Which of 10 tantalum-doped crystals has a maximum gap near the Fermi level of 0.328 eV, within 0.020 eV? The maximum gap near the Fermi level is calculated with r2SCAN+D3(BJ) in VASP 6.6.1, one candidate at a time.

From earlier calculations, each candidate has a known distance to the site's neighbours:

\begin{tabular}{lrrr}
\hline
candidate & crystal structure & defect & mean distance to neighbours (Å) \\
\hline
WMoSeS3 & P3m1 & Ta-doped, cell of 24 atoms & 2.4359 \\
WMo3Se2S6 & Cm & Ta-doped, cell of 24 atoms & 2.4697 \\
WMoTe2SeS & Cm & Ta-doped, cell of 24 atoms & 2.6462 \\
MoS2 & R3m & Ta-doped, cell of 36 atoms & 2.4359 \\
GeSeS & P3m1 & Ta-doped, cell of 27 atoms & 2.5202 \\
WMoSe2S2 & P3m1 & Ta-doped, cell of 24 atoms & 2.4950 \\
InSe & P6\_3/mmc & Ta-doped, cell of 32 atoms & 2.5838 \\
WS2 & P6\_3/mmc & Ta-doped, cell of 24 atoms & 2.4318 \\
MoSeS & P-6m2 & Ta-doped, cell of 24 atoms & 2.4438 \\
TiSnSe2S2 & P3m1 & Ta-doped, cell of 24 atoms & 2.5369 \\
\hline
\end{tabular}

For tantalum-doped crystals, a larger distance to the site's neighbours has mostly gone with a smaller maximum gap near the Fermi level in earlier results. The choice is guided by that. Starting with Ta-doped WMoSe2S2 gives 0.444 eV. That is too high, so a crystal with a larger distance to the site's neighbours is next: Ta-doped TiSnSe2S2, whose distance to the site's neighbours is 2.5369 Å. It gives 0.340 eV. Target reached: Ta-doped TiSnSe2S2 gives 0.340 eV, close enough to 0.328 eV, after two runs in all.